Search over pressure for a target mean nearest-neighbour distance in CoNiRu2Si8 (R3m)

Using MACE-MPA-0 in MACE, we searched for the pressure that brings the mean nearest-neighbour distance of CoNiRu2Si8 (R3m) to 2.350 Å, with a tolerance of 0.002 Å. The set of settings we were able to run comprises 0, 4, 8 and 12 GPa and nothing else.

Our starting point was 0 GPa, where the calculation gave 2.368 Å. The value obtained so far was too high, and since pressure usually brings the atoms closer together, the search moved to 4 GPa, which gave 2.351 Å. Since this is within the tolerance, the search was complete.